Which of 13 crystals of space group I4/m reaches a Debye temperature of 345 K, within 20 K? We answer this with PBEsol in the unnamed code, calculating one candidate at a time.

Below, we list the mean atomic mass that is already known for each candidate.

\begin{tabular}{lr}
\hline
candidate & mean atomic mass (u) \\
\hline
Co4W & 84 \\
Sc4AlN5 & 28 \\
Ti5Se4 & 62 \\
Sr2CuTeO6 & 46 \\
Nb5Se4 & 87 \\
Ba4CaO5 & 67 \\
Hf5Se4 & 134 \\
CrPt4 & 166 \\
TaPt4 & 192 \\
HfTi4N4 & 47 \\
Zr5Se4 & 86 \\
TaAg4 & 122 \\
Mg4VO5 & 23 \\
\hline
\end{tabular}

Among crystals of space group I4/m, a higher mean atomic mass mostly goes with a lower Debye temperature, according to earlier results. The search uses this to pick candidates.

The first candidate is Mg4VO5, with a Debye temperature of 846 K.

The result exceeds the target. We pick Hf5Se4, with a higher mean atomic mass of 134 u, and obtain 266 K.

A straight line through the last two results puts the target at a mean atomic mass of about 119 u. Among the remaining candidates, TaAg4 comes nearest (122 u), and it gives 238 K.

The result for TaAg4 moves away from the target, against the rule of thumb, so the mean atomic mass is not all that counts. Since the value is too low, we move to a lower mean atomic mass and calculate Nb5Se4 (87 u), which yields 348 K.

This crystal meets the target, and the search ends.